This exercise looks for an entropy at 298 K of 23.48 J/(K·mol of atoms), within 0.70 J/(K·mol of atoms), among 12 crystals that contain tungsten. Candidates are run one after the other with PET-OMAD-S in UPET 0.3.1.

For guidance we use the mean atomic mass, which is known for all candidates:

| candidate | structure | mean atomic mass (u) |
|---|---|---|
| TiW2 | I4/mmm | 138.5 |
| WMoSi4 | P4/mmm | 65.4 |
| BaW2PbO8 | I-4 | 70.0 |
| CuW | P4/nmm | 123.7 |
| TaW7 | Im-3m | 183.5 |
| SrCaW2O8 | I-4 | 51.9 |
| AlWB | Cmcm | 73.9 |
| TaW3 | Cmmm | 183.1 |
| WAs | I4_1md | 129.4 |
| TaW | Fd-3m | 182.4 |
| VWN2 | P-6m2 | 65.7 |
| KW3 | Fm-3m | 147.7 |

The search is guided by earlier results for crystals that contain tungsten: where the mean atomic mass is higher, the entropy at 298 K is mostly higher too.

Starting with TaW7, we get 33.90 J/(K·mol of atoms). Since the value is above the target, the next choice is WAs, whose mean atomic mass is lower at 129.4 u. The result is 32.59 J/(K·mol of atoms). The result exceeds the target. We pick a crystal with a lower mean atomic mass, BaW2PbO8 at 70.0 u, and obtain 27.46 J/(K·mol of atoms). This is too high, so the next candidate has a lower mean atomic mass: SrCaW2O8, with 51.9 u. It gives 23.06 J/(K·mol of atoms). This crystal is the one that was looked for, and the search ends.